## What strain along [001] under uniaxial stress gives Nb3Sb (Pm-3n) the wanted volume per atom

I search for the strain along [001] under uniaxial stress that gives Nb3Sb (Pm-3n) a volume per atom of 18.184 Å³ (tolerance 0.020 Å³), calculating with r2SCAN in the unnamed code. Runs are possible at -3.6, -2.4, -1.2 and 0 % only, so I have to work with those points.

At 0 % the first run gives 18.410 Å³. Stretching a crystal usually gives it more volume. With the current value too high, that points me to -1.2 %, and the run there gives 18.299 Å³. Taking the last two points as a straight line puts the target at roughly -2.4 %, so I go to -2.4 %, the nearest setting. It gives 18.190 Å³. That is inside the tolerance, and I need no further runs.